The goal is a maximum zone-centre phonon frequency without LO shift of 462.37 cm⁻¹ for P (single layer), give or take 1.00 cm⁻¹. The question is what biaxial strain in its plane gets there. We use PBE calculations in VASP 6.6.1 to find out. Runs were possible at a fixed set of settings only. These were -1.6, -0.8, 0, +0.8 and +1.6 %.

The first run is at 0 %. It gives 459.60 cm⁻¹.

This falls short of the target. A single run cannot show the trend, so we test -1.6 %. It gives 473.32 cm⁻¹.

One result is above the target and the other below, at -1.6 % and 0 %. A run at -0.8 %, in between, gives 466.48 cm⁻¹.

No setting hits the target. -0.8 % and 0 % sit next to each other, and their results bracket 462.37 cm⁻¹. Both miss by more than the tolerance allows. 0 % comes closest, at 459.60 cm⁻¹. Drawing a straight line between them puts the target near -0.32 %.

Here are all the runs from this search, in the order they were carried out.

| strain (%) | max. phonon at Γ, no LO shift (cm⁻¹) |
|---|---|
| 0 | 459.60 |
| -1.6 | 473.32 |
| -0.8 | 466.48 |